The aim is to find which of 11 crystals of space group R32 has a minimum direct gap of 5.967 eV, within 0.200 eV. The minimum direct gap is calculated for one candidate at a time with LDA in GPAW 26.7.0. The crystal structures had been relaxed with PBEsol before these calculations. The following table gives the known mean atomic mass of every candidate.

| candidate | mean atomic mass (u) |
|---|---|
| BaAl2SnO6 | 40.60 |
| KLiBi2O6 | 56.00 |
| CsBe2BO3F2 | 27.53 |
| GaInO3 | 46.51 |
| AlGaO3 | 28.94 |
| CdSnO3 | 55.82 |
| AlInO3 | 37.96 |
| ZnSiO3 | 28.29 |
| NaLiTa2O6 | 48.78 |
| Lu2YAlO6 | 56.18 |
| BaTiAl2O6 | 33.52 |

The choice was guided by earlier results for crystals of space group R32, in which a higher mean atomic mass mostly comes with a smaller minimum direct gap. The search begins with CdSnO3, which gives 0.573 eV. The value is under the target. Next is CsBe2BO3F2, whose mean atomic mass is lower, at 27.53 u. The result is 5.849 eV. This is the crystal being searched for, and the search ends after two runs.